The objective is an entropy at 298 K of 29.90 J/(K·mol of atoms) for NaYS2 (R-3m), to within 0.06 J/(K·mol of atoms), by adjusting the pressure. Each run is a PBEsol calculation in VASP. Calculations are available only at the following settings: 0, 0.5, 1 and 2 GPa.

A first calculation at 0 GPa yields 30.24 J/(K·mol of atoms). The first run used the setting at one end of the available range, and its result was too high. Only settings on one side therefore remain, and the next run uses 0.5 GPa. It gives 29.92 J/(K·mol of atoms). This meets the tolerance, and the search is complete after two runs.